### Which biaxial strain in the (110) plane gives Zr3HfO8 (P-4m2) the wanted volume per atom

The question was at which biaxial strain in the (110) plane the volume per atom of Zr3HfO8 (P-4m2) reached 11.372 Å³, within 0.040 Å³. We answered it with SevenNet-0 calculations in SevenNet. Runs were possible only at -1.5, 0, +1.5 and +3 %.

We started at 0 %. The result was 11.622 Å³. We had a value that was too high. The physics was clear: stretching a crystal usually gives it more volume. So -1.5 % came next. Its result was 11.351 Å³. The result was close enough to the target of 11.372 Å³. The search ended after two runs. An interpolation between the runs placed exactly 11.372 Å³ at about -1.38 %.